The question is at which pressure the volume per atom of HfTi7Si7Ge (Pm) reaches 14.94 Å³, within 0.02 Å³. I approached it with PET-OMat-S calculations in UPET. No settings other than 0, 1.5, 3 and 4.5 GPa can be used for the runs.

At 3 GPa, the calculation gives 15.09 Å³. At this point the result is too high. It is known that pressure lowers the volume per atom, so the search moves to 4.5 GPa. This gives 14.95 Å³. The result is within the tolerance, which ends the search after two runs.